Among 12 crystals that contain hafnium, one with a mean nearest-neighbour distance of 2.539 Å within 0.007 Å is sought. PBE+D3(BJ) calculations in VASP, one candidate at a time.

The candidates with their known mean atomic mass:

```
candidate          mean atomic mass (u)
Hf6Te5SeS6 (P31m)                   110
ZrHf2TeS5 (P3m1)                     82
HfSeS (P2/m)                         97
Hf5Se8S2 (P-3m1)                    106
Hf2W2Se3S5 (P3m1)                    93
HfTaTe2S2 (P2/m)                    113
ZrHfTe2Se2 (Pm)                     114
HfSn3SeS7 (Pm)                       70
HfTaW2Se8 (P-6m2)                   113
HfVS4 (P2/m)                         60
ZrHf3P4I4 (P3m1)                    105
HfReSe2S2 (P3m1)                     98
```

Among crystals that contain hafnium, those with a higher mean atomic mass have mostly had a larger mean nearest-neighbour distance in earlier results, which guides the search.

1. The first candidate, Hf5Se8S2, gives 2.632 Å.
2. The result is too high, which points to a lower mean atomic mass. The next candidate is therefore ZrHf2TeS5, with a mean atomic mass of 82 u, and it gives 2.578 Å.
3. The value is above the target, so the next candidate has a lower mean atomic mass. This is HfSn3SeS7 (70 u), which gives 2.569 Å.
4. Above the target, so a lower mean atomic mass is tried next. HfVS4, at 60 u, gives 2.411 Å.

No match found. The wanted crystal should have a mean atomic mass from 60 u to 70 u, and none of the remaining candidates lies there. The nearest result was that of HfSn3SeS7, 2.569 Å.